## Controlling the electronic permittivity of ZrTiPb2O6 (P4mm) through the biaxial strain in the (100) plane

A search was made for the biaxial strain in the (100) plane at which the electronic permittivity of ZrTiPb2O6 (P4mm) equals 6.71 to within 0.01, using PBEsol as implemented in VASP. Only the settings -3, -2, -1 and 0 % can be examined, as the runs are restricted to these values.

The first calculation, at 0 %, gives 6.54. With the first run placed at one end of the range of settings and its result too low, the remaining candidates all lay on one side, and the following run, at -1 %, gave 6.62. A linear estimate based on the two most recent runs places the target near -2.1 %, so the next calculation is made at -2 %, the closest available setting. It yields 6.71. That result falls within the tolerance, which brought the search to an end.

In the table below, the runs described above appear in the sequence in which they were performed.

```
strain (%)	electronic relative permittivity
0	6.54
-1	6.62
-2	6.71
```